Candidates for a target volume per atom among crystals of space group P6/mmm

Sought: a crystal, out of 12 crystals of space group P6/mmm, whose volume per atom is within 0.4 Å³ of 18.3 Å³. Method: r2SCAN. Program: GPAW 26.7.0. One candidate per run. For all candidates the mean atomic mass is available in advance, as listed below.

```
candidate  mean atomic mass (u)
NbAu2                       162
MgCo6Si6                     42
NaAlAg3                      75
MgB2                         15
Li2Zn                        26
KAu5                        171
Li3N                          9
CoPb                        133
AlB2                         16
Ta                          181
NbC2                         39
CaCu5                        60
```

For crystals of space group P6/mmm, earlier results indicate that the volume per atom is mostly larger when the mean atomic mass is higher. This is used to select candidates.

1. The search begins with NbC2, for which the calculated volume per atom is 9.0 Å³.
2. This is too low, so a crystal with a higher mean atomic mass is next: KAu5, with a mean atomic mass of 171 u. It gives 21.7 Å³.
3. By a linear estimate, the target corresponds to a mean atomic mass of roughly 136 u. Of those left, CoPb, at 133 u, is the closest and yields 18.1 Å³.

With a deviation from 18.3 Å³ inside the tolerance, this crystal is the one sought.